**TiN (rock salt): finding the pressure that gives a target Drude plasma energy**

The question addressed by these revPBE calculations in VASP 6.6.1 is at which pressure the Drude plasma energy of TiN (rock salt) equals 7.635 eV, within a tolerance of 0.010 eV. Runs can be performed at 0, 3, 6 and 12 GPa, and at no settings in between.

The first run, at 0 GPa, gives 7.562 eV. The opening run sat at one end of the available settings, and the value it produced was too low. The remaining candidates all lie on one side, so 3 GPa comes next. Its result is 7.636 eV. The value is close enough to the target, and the search ends after two runs.